Target substitution energy search in bromine-doped crystals that contain sulfur

Which of 12 bromine-doped crystals that contain sulfur has a substitution energy of -0.232 eV, within 0.050 eV? The substitution energy is calculated with PBEsol in the unnamed code, one candidate at a time.

Each candidate's distance to the site's neighbours, known from earlier calculations, is shown in the table.

```
candidate   crystal structure                      defect  mean distance to neighbours (Å)
Cu3AsS4                Pmn2_1  Br-doped, cell of 32 atoms                            2.585
Hg2SeS                   P3m1  Br-doped, cell of 32 atoms                            2.943
Cd8Se3S5                 P3m1  Br-doped, cell of 48 atoms                            2.860
Cd4Te3S                  Pmm2  Br-doped, cell of 32 atoms                            2.908
PdS                    P4_2/m  Br-doped, cell of 32 atoms                            2.471
In2S3                    R-3c  Br-doped, cell of 30 atoms                            2.935
In2Cu2SeS3                 C2  Br-doped, cell of 32 atoms                            2.746
Cu2AgPS4               Pmn2_1  Br-doped, cell of 32 atoms                            2.603
CdCu2GeS4              Pmn2_1  Br-doped, cell of 32 atoms                            2.626
Sn2SeS3                  R-3m  Br-doped, cell of 24 atoms                            2.875
CuCSN                     R3m  Br-doped, cell of 32 atoms                            1.786
GeSnSeS3                   P1  Br-doped, cell of 36 atoms                            2.701
```

Earlier results for bromine-doped crystals that contain sulfur show that those with a larger distance to the site's neighbours mostly have a lower substitution energy. This guides the choice. First up: Br-doped CdCu2GeS4, with a substitution energy of 0.991 eV. Too high. Turning to a larger distance to the site's neighbours, the next candidate is Br-doped Hg2SeS (2.943 Å), which gives -0.239 eV. The search ends here, after two runs: this crystal meets the target, -0.232 eV.